The target is a cohesive energy of 3.61 eV/atom, within 0.10 eV/atom. There are 10 crystals that contain aluminium to choose from. Candidates are calculated one by one, using r2SCAN in VASP 6.6.1. The table below shows the known mean atomic mass of each candidate.

| candidate | structure | mean atomic mass (u) |
|---|---|---|
| AlInBP3 | Cm | 40.92 |
| LiAlO2 | I-42d | 16.48 |
| AlCuO2 | R-3m | 30.63 |
| AlAgO2 | R-3m | 41.71 |
| AlN | zinc blende | 20.49 |
| BeAl2SiN4 | I-42m | 18.39 |
| BeAl2SiP4 | I-42m | 26.87 |
| AlSb | wurtzite | 74.37 |
| AlInSbAs | P3m1 | 84.62 |
| AlN | R3m | 20.49 |

Among crystals that contain aluminium, a higher mean atomic mass mostly goes with a lower cohesive energy. Earlier results show this. We use it to pick the next candidate. The first calculation is for AlN (zinc blende). It gives a cohesive energy of 5.80 eV/atom. The result is above the target. A crystal with a higher mean atomic mass is needed. AlInSbAs has a mean atomic mass of 84.62 u, and it gives 3.20 eV/atom. Use a straight line through the two latest results. It suggests a mean atomic mass of about 74.51 u. The nearest candidate left is AlSb, at 74.37 u. It gives 3.32 eV/atom. A straight line through the last two results puts the target at a mean atomic mass of about 49.60 u. Among the crystals left, AlAgO2 comes nearest, at 41.71 u. It gives 5.21 eV/atom. Consider where the search now stands. Judging by the results and the search rule, the wanted mean atomic mass lies between 41.71 u and 74.37 u. Every candidate still untried falls outside this interval. The best result so far is that of AlSb. It reached 3.32 eV/atom. The search therefore closes without a match.